This section determines the biaxial strain in the (11-20) plane that gives BaSrO2 (R-3m) a minimum direct gap of 2.53 eV, within 0.01 eV, from AM05 calculations in SIESTA. The available settings are limited to -3.6, -2.4, -1.2 and 0 %.

The search begins at 0 %, which gives 2.58 eV.

Because the first run already sits at the end of the available range and its result is too high, the search continues on the one remaining side with −1.2 %, which yields 2.53 eV.

This satisfies the tolerance, and the search concludes.